# Screening of crystals that contain titanium for a given density

Candidates are taken from 10 crystals that contain titanium and calculated one by one with UPET 0.3.1 at the PET-MAD-S 1.6 level, until one has a density within 0.200 g/cm³ of 10.281 g/cm³.

Mean atomic mass is already known for each candidate:

| candidate | mean atomic mass (u) |
|---|---|
| Ti3In3Ir2 (P-62m) | 109.06 |
| Ba4Ti5PbO15 (P4/mmm) | 49.43 |
| TiWSiGe (Pmm2) | 83.11 |
| MgTiCu2Te4 (I-4) | 88.71 |
| TiPbS3 (cubic perovskite) | 70.25 |
| Ti8Si7Ge (Fmmm) | 40.76 |
| Ba2ZrTiO6 (Pmm2) | 50.97 |
| TiSi2N4 (R3m) | 22.87 |
| Ba2SrTiMoO8 (R3m) | 48.78 |
| HfTi3P3C (R3m) | 53.38 |

For crystals that contain titanium, earlier results indicate that the density is mostly higher where the mean atomic mass is higher. Candidates are selected accordingly.

First calculated: HfTi3P3C, with a density of 6.066 g/cm³.

The result falls short of the target. The next choice, Ti3In3Ir2, has a higher mean atomic mass of 109.06 u and gives 10.226 g/cm³.

The crystal sought has been found, after two runs.